Target: a minimum direct gap of 4.031 eV, within 0.100 eV, among 13 crystals of space group R3m. Each candidate is calculated in turn with r2SCAN in VASP 6.6.1.

From earlier calculations, the formation energy of each candidate is:

| candidate | formation energy (eV/atom) |
|---|---|
| GaSbAsP | −0.05 |
| AlTlAsP | −0.23 |
| Al4GaSb2As3 | −0.40 |
| MgZn2Cd2Te5 | −0.64 |
| AlIn4Sb5 | −0.23 |
| NaNbO3 | −2.78 |
| Sc4GaN5 | −1.59 |
| Sc2O3 | −3.74 |
| ZnHg2PbS4 | −0.40 |
| ZnSnAsP | −0.23 |
| AgAsSe2 | −0.05 |
| Al7Sb3P4 | −0.44 |
| InSiP | −0.18 |

Within crystals of space group R3m, the formation energy and the minimum direct gap have tended to move in opposite directions: those with a higher formation energy mostly have a smaller minimum direct gap. This informs the choice. Run 1: GaSbAsP, with 0.873 eV. Next, NaNbO3, picked for its lower formation energy of −2.78 eV/atom because the last value was too low. It returns 3.856 eV. Since the result falls short, Sc2O3 is chosen for its lower formation energy of −3.74 eV/atom. Result: 4.065 eV. This is the crystal the search was looking for, so it ends here.